The search covers 11 crystals that contain indium. The target is a formation energy of -1.44 eV/atom with a tolerance of 0.04 eV/atom, and each candidate is calculated singly with LDA in Quantum ESPRESSO. The starting point is the volume per atom of each candidate, taken from earlier calculations. The table lists them.

```
candidate	volume per atom (Å³)
YScIn2N4 (P2/m)	12.30
GaIn3Te4 (I422)	28.30
GaInS2 (P-6m2)	22.55
InAlSb2 (R3m)	30.77
Sc2AlInN4 (P2/m)	10.58
In2CdTe4 (I-4)	32.97
Ga2InN3 (P3m1)	12.35
AlGaInN3 (P2_1)	11.91
In3Pd2 (P-3m1)	18.96
InBP2 (R3m)	17.43
In2Ni3PBr (R3m)	15.76
```

Earlier results for crystals that contain indium show that a larger volume per atom mostly goes with a higher formation energy. This trend guides the choice of candidates.

The calculation begins with InAlSb2 and yields -0.11 eV/atom.

The result is above the target. Moving to a smaller volume per atom leads to Sc2AlInN4, whose volume per atom is 10.58 Å³. The calculation gives -1.46 eV/atom.

It meets the target of -1.44 eV/atom within the tolerance. The search ends after two runs.